# Looking for the right electron affinity among films that contain lithium

Which of 8 films that contain lithium has an electron affinity of 1.929 eV, within 0.100 eV? To find out, we calculate the electron affinity with HSE06@PBE in GPAW 26.7.0, one candidate at a time. Before these calculations, the structures had been relaxed with PBE. The band gap of every candidate is known from previous calculations. Here they are:

| candidate | crystal structure | film | band gap (eV) |
|---|---|---|---|
| Li2AgSb(100) | Cmcm | 8.1 Å | 0.757 |
| LiInO2(001) | I4_1/amd | 9.5 Å | 2.423 |
| LiP5(100) | Pna2_1 | 10.5 Å | 1.307 |
| LiAgF2(110) | I-42d | 9.2 Å | 3.583 |
| CsLiBr2(100) | P4/nmm | 13.1 Å | 5.289 |
| Li2CO3(001) | C2/c | 11.5 Å | 6.805 |
| CsLiTeO4(100) | I-4 | 15.1 Å | 4.406 |
| Li2O(111) | antifluorite | 5.3 Å | 4.242 |

For films that contain lithium, earlier results show that band gap and electron affinity tend to move in opposite directions: a larger band gap mostly means a smaller electron affinity. We use this to pick the next candidate.

The search begins with LiAgF2(110), giving 4.192 eV. That is too high, so the next pick has a larger band gap: Li2CO3(001), at 6.805 eV. It gives 0.721 eV. The linear estimate from the last two results is a band gap of about 5.684 eV. That makes CsLiBr2(100), with 5.289 eV, the nearest remaining match, and it gives 1.510 eV. A straight line through the last two results puts the target at a band gap of about 4.484 eV. Of the crystals left, CsLiTeO4(100) comes closest, at 4.406 eV, and it gives 3.709 eV. Here the search runs out of options. The results and the rule behind the search agree that the band gap should lie between 4.406 eV and 5.289 eV, and no candidate we have not yet tried comes within those bounds. For comparison, CsLiBr2(100) got closest, at 1.510 eV.